Which biaxial strain in the (110) plane gives Li2La2Ti3O10 (I4/mmm) a mean nearest-neighbour distance of 1.987 Å, to within 0.001 Å? This is determined by calculations with PET-OMat-S+D3(BJ) in UPET. Only the settings -0.75, 0, +0.75 and +1.5 % are available for runs.

Starting at 0 % gives 1.982 Å. The search moves to +1.5 %, because the value is too low and stretching a crystal usually moves its atoms apart. At +1.5 % the result is 1.991 Å. From the last two runs, a linear estimate gives roughly +0.83 %. The closest setting that can be used is +0.75 %. It yields 1.987 Å. This meets the target: +0.75 % gives 1.987 Å.